Our goal here: a band gap of 0.997 eV for CsRbSnI6 (F-43m), within 0.080 eV, by choosing the right share of I replaced by Br. All runs are done with HSE06 in VASP 6.6.1. Before running these calculations, we relaxed all structures with PBEsol. The available settings are 0, 33.3, 66.7, 83.3 and 100 %. Nothing in between can be computed.

Starting at 66.7 %, we obtain 1.567 eV. We are above the target and do not yet know which way to go, so we also run at 100 %. That gives 2.354 eV. Drawing a straight line through the last two results, the target lies near 43 %. The nearest available setting, 33.3 %, gives 0.990 eV. That falls within the tolerance, so the search is finished.

To keep track of what was done, the runs are summarised here in the order they were made.

| share replaced (%) | band gap (eV) |
|---|---|
| 66.7 | 1.567 |
| 100 | 2.354 |
| 33.3 | 0.990 |